Among 13 crystals of space group C2/m, we look for one with a volume per atom of 12.29 Å³ within 0.30 Å³, calculating candidates one at a time with EAM in LAMMPS. The table gives the known mean atomic mass of each candidate.

| candidate | mean atomic mass (u) |
|---|---|
| Au5Pt | 197 |
| Au4Pd | 179 |
| Fe2Ni3 | 58 |
| FeCo2Pd | 70 |
| TiW2 | 139 |
| PdPt4 | 177 |
| FePt3 | 160 |
| FePd3 | 94 |
| FeCo2Ni3 | 58 |
| AgPt4 | 178 |
| FeNi3 | 58 |
| Ta5Ag3 | 154 |
| Co2NiPdPt2 | 112 |

Earlier results for crystals of space group C2/m show that those with a higher mean atomic mass mostly have a larger volume per atom, which guides the choice.

We start with FeCo2Ni3, whose volume per atom comes out as 11.08 Å³.

Being too low, the result calls for a higher mean atomic mass. FePd3, with 94 u, gives 13.99 Å³.

A straight line through the last two results puts the target at a mean atomic mass of about 73 u. Of those left, FeCo2Pd (70 u) comes nearest and gives 12.15 Å³.

This result is within tolerance of the target, so this is the crystal sought.